Problem: which of 10 crystals of three elements has a formation energy of -2.943 eV/atom within 0.100 eV/atom? The formation energy is calculated one candidate at a time with r2SCAN in VASP 6.6.1.

The table lists the mean nearest-neighbour distance of each candidate as obtained in earlier calculations.

```
candidate  structure  mean nearest-neighbour distance (Å)
Na3YCl6          R-3                                2.675
Ta2W3N5           Cm                                2.193
In3AsP2           Cc                                2.570
Al5Sb3Te3       Pmm2                                2.631
AlAsS4           I-4                                2.195
Ge4SnC         I-4m2                                2.324
Si3SnO8           C2                                1.644
Ta4Nb2O15         Cm                                1.930
Hg6Se5S           R3                                2.629
Hf4NbN5       I4/mmm                                2.219
```

For crystals of three elements, earlier results indicate that the formation energy is mostly higher where the mean nearest-neighbour distance is larger. The search uses this as a guide. Calculation begins with Hf4NbN5, which gives -1.840 eV/atom. Too high. Next: Ta4Nb2O15, with a smaller mean nearest-neighbour distance (1.930 Å). Result: -3.000 eV/atom. The tolerance is met, and this crystal is the one looked for. The search took two runs.